Which pressure brings the lattice parameter c of ZrHfO4 (P-4m2) to 5.152 Å, give or take 0.008 Å? The answer comes from PET-OMAD-S calculations in UPET. No values are stored for settings other than 0, 3, 6, 9 and 12 GPa.

First, at 0 GPa: 5.170 Å. The value so far is too high. Since pressure usually shortens the lattice parameters, the next run uses 6 GPa, which gives 5.092 Å. The runs at 0 GPa and 6 GPa enclose the target. At 3 GPa, between them, the result is 5.129 Å. Neither 0 GPa nor 3 GPa gives a result within the tolerance, even though these neighbouring settings enclose the target of 5.152 Å. The better of the two is 0 GPa, at 5.170 Å. A linear estimate between them puts the target at about 1.3 GPa.

Each run mentioned so far is given below, in order of execution.

| pressure (GPa) | c (Å) |
|---|---|
| 0 | 5.170 |
| 6 | 5.092 |
| 3 | 5.129 |